### Search among crystals that contain carbon for a chosen minimum direct gap

This section describes a search among 11 crystals that contain carbon for a minimum direct gap of 6.3 eV, within a tolerance of 0.1 eV. Each candidate was calculated in turn with r2SCAN+rVV10 as implemented in VASP.

Earlier calculations give the mean nearest-neighbour distance of every candidate. These values are collected in the table below.

| candidate | mean nearest-neighbour distance (Å) |
|---|---|
| ZnCdC2S6 (R-3) | 1.88 |
| SnC (zinc blende) | 2.18 |
| TaGaC2 (P6_3mc) | 2.03 |
| VBiC2 (P6_3mc) | 2.02 |
| TiSiC2 (P3m1) | 1.91 |
| CO (P2_13) | 1.14 |
| SiC (P6_3mc) | 1.88 |
| CS2 (rutile) | 1.55 |
| SiC7 (P-43m) | 1.63 |
| H2C9S2I2N2 (P-1) | 1.42 |
| CdHgC2S6 (R-3) | 1.90 |

Among crystals that contain carbon, a larger mean nearest-neighbour distance mostly goes with a smaller minimum direct gap, according to earlier results. This guides which candidate to try next.

1. We started with SiC7, which gives 3.2 eV.
2. This is below the target, so we turned to CO, whose mean nearest-neighbour distance of 1.14 Å is smaller. Its result is 6.3 eV.

This crystal therefore meets the requirement, and no further candidates need to be calculated.